**The substitution energy of palladium-doped crystals and the search for a target value**

We searched 12 palladium-doped crystals for one with a substitution energy of 1.08 eV, within 0.07 eV. Each candidate was calculated in turn with MACE-MPA-0 in MACE 0.3.16. Earlier calculations provide the distance to the site's neighbours for all candidates. The table lists them.

| candidate | crystal structure | defect | mean distance to neighbours (Å) |
|---|---|---|---|
| TaCo2Ru | P4/mmm | Pd-doped, cell of 32 atoms | 2.67 |
| NiPtSi | Imm2 | Pd-doped, +3% biaxial strain in the (110) plane, cell of 24 atoms | 2.68 |
| InSb | zinc blende | Pd-doped, cell of 32 atoms | 2.59 |
| Fe3Ni13 | P-6m2 | Pd-doped, cell of 48 atoms | 2.56 |
| SrNi2Ge | P6_3/mmc | Pd-doped, cell of 32 atoms | 2.56 |
| HfCo2Sn | Heusler | Pd-doped, cell of 32 atoms | 2.75 |
| Al6Cu2Ru | P-3m1 | Pd-doped, cell of 36 atoms | 2.57 |
| HgS | zinc blende | Pd-doped, cell of 32 atoms | 2.40 |
| ZnSnP2 | I-42d | Pd-doped, cell of 32 atoms | 2.36 |
| AuSb2 | Pa-3 | Pd-doped, cell of 24 atoms | 2.74 |
| Al2Cu | I4/mcm | Pd-doped, cell of 24 atoms | 2.60 |
| YCo2B2 | I4/mmm | Pd-doped, cell of 25 atoms | 2.14 |

We guided the choice by a trend seen in earlier results for palladium-doped crystals. Those with a larger distance to the site's neighbours mostly show a lower substitution energy. The first calculation, for Pd-doped AuSb2, gives −0.78 eV. The result falls short of the target. Pd-doped HgS, with its smaller distance to the site's neighbours of 2.40 Å, gives 0.83 eV. A linear estimate places the target near a distance to the site's neighbours of 2.35 Å. The closest remaining candidate is Pd-doped ZnSnP2, with 2.36 Å, which gives 1.06 eV. Its value matches 1.08 eV within the tolerance, so this crystal is the one we looked for.